How the mean nearest-neighbour distance of BN (P-6m2) depends on biaxial strain in the (0001) plane: status of the search

The question for BN (P-6m2) is at which biaxial strain in the (0001) plane its mean nearest-neighbour distance reaches 1.403 Å, within 0.004 Å. I am answering it with GFN1-xTB calculations in tblite 0.8.0. I can only run calculations at the following settings: -3, -1.5, 0, +1.5 and +3 %.

I started at 0 %, which gives 1.446 Å. The value so far was too high. Since stretching a crystal usually moves its atoms apart, I moved to -1.5 %, on the side this points to, and obtained 1.424 Å. The linear estimate from the last two runs is about -2.9 %. At -3 %, the nearest setting I can use, the result is 1.403 Å. With that, the target of 1.403 Å is met within the tolerance, after three runs in total.